Adjusting the biaxial strain in the (001) plane to reach a required mean nearest-neighbour distance of TaTe2 (C2/m)

At which biaxial strain in the (001) plane does the mean nearest-neighbour distance of TaTe2 (C2/m) come to 2.7424 Å, within 0.0005 Å? This was determined from PBE+D3(BJ) calculations in VASP. Calculations can be carried out at 0, +0.8, +1.6 and +2.4 % only.

Starting at 0 %, the result is 2.7389 Å. The value so far is too low. Since stretching a crystal usually moves its atoms apart, the next run uses +1.6 %, which gives 2.7462 Å. A linear estimate from the last two runs puts the target at about +0.77 %. The closest setting available, +0.8 %, was used and gives 2.7426 Å. The result is close enough to the target of 2.7424 Å, and three runs were needed in total.